The question: at which biaxial strain in the (001) plane does the volume per atom of Na4Ag4Te2SeS (I4mm) reach 23.41 Å³, within 0.05 Å³? Calculations with r2SCAN in VASP 6.6.1 answer it. Runs are available only at 0, +1.2, +2.4 and +3.6 %.

The first run, at 0 %, gives 23.11 Å³.

At this point the value is too low. A known fact helps here: stretching a crystal usually gives it more volume. It points the search toward +2.4 %. The value for +2.4 % is 23.73 Å³.

Draw a straight line through the last two results. It meets the target near +1.2 %. We run the nearest setting, +1.2 %, and get 23.43 Å³.

This falls within the tolerance. No further runs are needed.